Calculations with PET-OMat-S in UPET are used to find the pressure at which GaAs (Pa-3) attains a mean nearest-neighbour distance of 2.4349 Å, to within 0.0009 Å. Calculations are available only at the settings 0, 1, 2 and 4 GPa.

The search begins at 0 GPa, where the result is 2.4536 Å.
Physical reasoning fixes the next step. The present value is too high, and pressure usually brings the atoms closer together, so the search continues with 1 GPa, giving 2.4484 Å.
The last two runs, joined by a straight line, point to roughly 3.6 GPa. At 4 GPa, the closest setting that can be used, the result is 2.4352 Å.
This is within the tolerance, and the search ends after three runs.